The aim here is a density of 5.93 g/cm³ for SnSe2 (CdI2 type), accurate to 0.01 g/cm³, and the setting to vary is the biaxial strain in the (0001) plane. All runs use PBE+D3(BJ) in VASP. It is worth stating the constraint explicitly: the only settings available for runs are -1.2, 0, +1.2 and +2.4 %.

We begin at 0 % and obtain 5.98 g/cm³.
The value so far is too high. Since stretching a crystal usually lowers its density, the next setting should lie on the side this indicates, and so we take +2.4 %, which gives 5.89 g/cm³.
If we draw a straight line through the last two points, it meets the target near +1.3 %. We take +1.2 %, the closest setting we have, and obtain 5.93 g/cm³.
This result is within the tolerance, so the search is finished.

Set out in sequence, the runs just described are as follows.

| strain (%) | density (g/cm³) |
|---|---|
| 0 | 5.98 |
| 2.4 | 5.89 |
| 1.2 | 5.93 |